## The minimum direct gap across crystals of space group P3m1 and the search for a desired value

Calculations with VASP, using optB86b-vdW, are performed candidate by candidate in order to find which of 12 crystals of space group P3m1 has a minimum direct gap of 2.22 eV, within 0.07 eV. The crystal structures had previously been relaxed with PBE+D3(BJ). The mean atomic mass is already known for every candidate and is listed in the following table.

```json
[
  {"candidate": "ZrSnSeS3", "mean atomic mass (u)": 64.2},
  {"candidate": "Ga4Te2SeS", "mean atomic mass (u)": 80.6},
  {"candidate": "Ga8Se7S", "mean atomic mass (u)": 71.4},
  {"candidate": "LiScS2", "mean atomic mass (u)": 29.0},
  {"candidate": "HfSnSeS3", "mean atomic mass (u)": 78.7},
  {"candidate": "TiSn2Se3S3", "mean atomic mass (u)": 68.7},
  {"candidate": "Ga3InSe4", "mean atomic mass (u)": 80.0},
  {"candidate": "Al4Se3S", "mean atomic mass (u)": 47.1},
  {"candidate": "HfSn2Se3S3", "mean atomic mass (u)": 83.2},
  {"candidate": "In8Se7S", "mean atomic mass (u)": 94.0},
  {"candidate": "Al8Se7S", "mean atomic mass (u)": 50.0},
  {"candidate": "WMoSe3S", "mean atomic mass (u)": 91.5}
]
```

Which candidate to try is decided with reference to crystals of space group P3m1, for which earlier work shows that a higher mean atomic mass is mostly accompanied by a smaller minimum direct gap.

For WMoSe3S, the first crystal calculated, the minimum direct gap is 1.04 eV.

The next candidate, Al8Se7S, has a lower mean atomic mass, namely 50.0 u, since the last result was too low. Its value is 2.12 eV.

Of the candidates not yet calculated, Al4Se3S, with a mean atomic mass of 47.1 u, lies nearest to the linear estimate of 46.2 u. It gives 2.21 eV.

The result agrees with the target of 2.22 eV to within the tolerance, so this crystal is the one required.